Goal: find the biaxial strain in the (001) plane that gives LaYAl2O6 (P4/mmm) a mean nearest-neighbour distance of 2.046 Å, to within 0.001 Å. Each run is a PBE calculation in Quantum ESPRESSO 7.5. We can only run the calculations at -1.5, 0, +1.5 and +3 %.

Starting at +3 % yields 2.050 Å.

The current value is too high, and stretching a crystal usually moves its atoms apart. We therefore try +1.5 % and get 2.044 Å.

No setting meets the target. +1.5 % and +3 % are neighbours, and the target of 2.046 Å lies between their results. Neither is within the tolerance. The closest is +1.5 %, with 2.044 Å. A straight line between the two reaches 2.046 Å at about +2.0 %.